The lattice parameter b of Mg2Cd2TeS3 (Pmmm) is to be brought to 5.546 Å, with a tolerance of 0.010 Å, by varying the pressure. All values are obtained from AM05 calculations in SIESTA. The settings at which a calculation may be performed are restricted to 0, 2, 4 and 8 GPa.

First, the calculation is carried out at 0 GPa. The result is 5.567 Å.

The next setting is fixed by the observation that pressure usually shortens the lattice parameters. As the present value is too high, the run is made at 2 GPa. It gives 5.512 Å. No setting meets the tolerance. The neighbouring settings 0 GPa and 2 GPa give results on either side of 5.546 Å, and the nearer of them, from 0 GPa, is 5.567 Å. Linear interpolation between the two places the target at about 0.8 GPa.